The mean nearest-neighbour distance of CdS (wurtzite) depends on the share of S replaced by Te. Runs with PBEsol in VASP 6.6.1 are used to find where it comes to 2.5229 Å, within 0.0100 Å. Runs can only be done at 0, 25, 50, 75 and 100 %. Nothing in between is available.

Starting at 100 %, the calculation returns 2.8107 Å. With the first run at an extreme setting giving too high a value, there was only one way to go, and 50 % was run next, giving 2.6078 Å.

From a linear estimate through the last two points, the target lies near 29 %. The closest available setting, 25 %, yields 2.5643 Å. The linear estimate from the last two runs puts the target near 1 %. We run at 0 %, the closest setting, and obtain 2.5247 Å. The target of 2.5229 Å is met within the tolerance, and the search finishes after four runs.

The table lists all runs described above, in the order in which they were made.

```json
[
  {"share replaced (%)": 100, "mean nearest-neighbour distance (Å)": 2.8107},
  {"share replaced (%)": 50, "mean nearest-neighbour distance (Å)": 2.6078},
  {"share replaced (%)": 25, "mean nearest-neighbour distance (Å)": 2.5643},
  {"share replaced (%)": 0, "mean nearest-neighbour distance (Å)": 2.5247}
]
```